This search goes through 11 crystals of space group P2_1/c that contain sulfur, calculating one density at a time with PBEsol in GPAW, until one comes within 0.2 g/cm³ of 7.8 g/cm³.

The following table shows the known mean atomic mass of each candidate.

```
candidate  mean atomic mass (u)
BaSnS2                    80.04
WS2                       82.65
PtSeS                    102.04
TiMnS4                    38.51
PdSeS                     72.48
PdPtSe2S2                 87.26
RbBS3                     38.49
TaSN                      75.67
NiSeS                     56.57
NaBS2                     24.48
LuScAl2S6                 46.62
```

In earlier results for crystals of space group P2_1/c that contain sulfur, the mean atomic mass and the density mostly rise together, so a higher mean atomic mass points to a higher density. This guides the choice.

First, we calculate BaSnS2. The result is 4.7 g/cm³.

That is too low. Moving to a higher mean atomic mass, we take PtSeS, whose mean atomic mass is 102.04 u. Its result is 7.9 g/cm³.

The search ends here, as this crystal matches what we were looking for.